Using rVV10 in VASP, we search for the strain along [100] under uniaxial stress at which the minimum direct gap of ZrO2 (P2_1/c) equals 3.663 eV within 0.004 eV. The crystal structures had been relaxed with r2SCAN before these calculations. The available runs cover -2.4, -1.2, 0, +1.2 and +2.4 %, and no other settings.

Starting at +2.4 %, we obtain 3.655 eV. Our first run sat at the end of the range of settings, and its value came out too low. Only settings on one side remain, so we try +1.2 % next, which gives 3.673 eV. The target of 3.663 eV sits between the results for +1.2 % and +2.4 %, but no setting lies between these two, and neither result is within the tolerance. The closest is +2.4 %, with 3.655 eV. A straight line through both results hits the target at about +1.9 %.